Problem: for NbP (I4_1md), which biaxial strain in the (110) plane brings the maximum zone-centre phonon frequency without LO shift to 423.2 cm⁻¹ within 5.0 cm⁻¹? Each trial is a PBEsol calculation in GPAW 26.7.0. Only the settings -3, -2, -1 and 0 % can be used for runs.

At -3 %, the first run gives 433.6 cm⁻¹.

Result of the first run: too high, at the end of the range. Hence the search continues on the one remaining side, with -2 %, which gives 409.8 cm⁻¹.

Result: no setting found. The neighbours -3 % and -2 % bracket 423.2 cm⁻¹, both outside the tolerance, and -3 % comes closer, at 433.6 cm⁻¹. Interpolating linearly, 423.2 cm⁻¹ would be reached at about -2.6 %.